**Screening crystals of two elements for a chosen value of refractive index**

This entry records a search among 13 crystals of two elements for a refractive index of 1.905, within 0.030. I run LDA in VASP 6.6.1 for one candidate at a time. From earlier calculations I already have the band gap for every candidate, listed below.

```
candidate    structure  band gap (eV)
LiO           P6_3/mmc          2.194
AgCl         rock salt          0.637
HfO2          I4_1/amd          4.343
HfO2          P4_2/nmc          4.492
AlP           wurtzite          1.795
MgO2              Pa-3          3.977
ZnS        zinc blende          2.130
MgO           P4_2/mnm          3.526
Ta2O5             Cmmm          2.073
TiO2            P3_121          3.418
BaS        zinc blende          2.508
TeO3              R-3c          1.442
SiS2             I-42d          2.632
```

Earlier results for crystals of two elements show that those with a larger band gap mostly have a lower refractive index. I use this to guide the choice. The first candidate is Ta2O5, and its refractive index comes out as 2.348. The result is too high. Next is TiO2, whose band gap is larger at 3.418 eV, and it gives 1.922. The result is close enough to 1.905, which makes this the crystal I was after.